Tuning the density of RuWO4 (Cmmm) through the biaxial strain in the (100) plane

The question is at what biaxial strain in the (100) plane the density of RuWO4 (Cmmm) equals 8.93 g/cm³, give or take 0.02 g/cm³. Each run is a PBE calculation in VASP. Calculations can be done at -2.25, -1.5, -0.75 and 0 % and at no other setting.

The first run, at 0 %, gives 8.72 g/cm³. The value so far is too low. Since stretching a crystal usually lowers its density, the next setting to try is -1.5 %. It gives 8.94 g/cm³. This meets the target, and we stop. An interpolation between the runs suggests that 8.93 g/cm³ is hit exactly at about -1.432 %.